The aim is to find the pressure at which B2PN (Cmm2) has a lattice parameter a of 2.861 Å, within 0.001 Å. Each run is a GFN1-xTB calculation in tblite 0.8.0. The available settings are 0, 1, 2, 3 and 4 GPa, and no others can be run.

At 3 GPa, the first value is 2.851 Å. So far the result is too low. It is known that pressure usually shortens the lattice parameters. This points to 2 GPa as the next setting, which gives 2.854 Å.

Drawing a straight line through the last two results puts the target near −0.3 GPa. The next run is at 0 GPa, the nearest setting available, and gives 2.861 Å. That meets the target within the tolerance, so the search finishes with three runs.